At which strain along [001] under uniaxial stress does the volume per atom of AlBAs2 (I2_12_12_1) reach 17.706 Å³, within 0.010 Å³? I answer this with PBEsol calculations in VASP. Keep in mind that the calculations cover just -3, -2, -1 and 0 %. Values in between were not computed.

The first calculation is at 0 %. It gives 17.856 Å³.

The current result is too high. I use the fact that stretching a crystal usually gives it more volume to choose the side, and run -2 %. The result is 17.708 Å³. This is within the tolerance of the target, so I stop here after two runs.